Search over pressure for a specified mean nearest-neighbour distance of Sr2ZrNbO6 (P4/mmm)

This entry records a search for the pressure at which Sr2ZrNbO6 (P4/mmm) has a mean nearest-neighbour distance of 2.1506 Å, to within 0.0030 Å. All runs use r2SCAN in VASP. Only the settings 0, 4, 8 and 16 GPa were available for the calculations.

A first calculation was made at 0 GPa. It gave 2.2022 Å. It is known that pressure usually brings the atoms closer together. As the present value is too high, the search moved to 8 GPa, which gave 2.1737 Å.

A linear estimate from the last two results places the target near 14.5 GPa. The run at 16 GPa, the closest setting available, gave 2.1493 Å. The target is thus met within the tolerance, and the search concludes.